We have 8 sheets that contain zirconium and want the one with an interlayer binding energy of 0.299 J/m², allowing 0.003 J/m². The interlayer binding energy is calculated with PBE+D3(BJ) in VASP for one candidate at a time. From earlier calculations we already know the layer spacing of every candidate. Here they are:

```json
[
  {"candidate": "ZrSeS", "form": "turned 180°, Se over Zr", "layer spacing (Å)": 5.99},
  {"candidate": "ZrBrN", "form": "parallel, Br over Zr", "layer spacing (Å)": 9.76},
  {"candidate": "ZrAsBr", "form": "parallel, As over As", "layer spacing (Å)": 6.24},
  {"candidate": "ZrCl", "form": "parallel, Cl over Cl", "layer spacing (Å)": 9.33},
  {"candidate": "ZrTiBr2", "form": "parallel, Br over Br", "layer spacing (Å)": 9.71},
  {"candidate": "ZrS2", "form": "turned 180°, S over Zr", "layer spacing (Å)": 5.82},
  {"candidate": "ZrTeSe", "form": "parallel, Se over Te", "layer spacing (Å)": 7.02},
  {"candidate": "ZrTe2", "form": "turned 180°, Te over a deeper Te", "layer spacing (Å)": 6.78}
]
```

Among sheets that contain zirconium, earlier results show the interlayer binding energy mostly falling as the layer spacing rises: a larger layer spacing usually means a lower interlayer binding energy. This guides the search.

The first candidate is ZrSeS, and its interlayer binding energy comes out as 0.372 J/m².

Too high. Next is ZrTeSe, whose layer spacing is larger, at 7.02 Å. Its result is 0.300 J/m².

This is within the tolerance, so this crystal is the one we were looking for.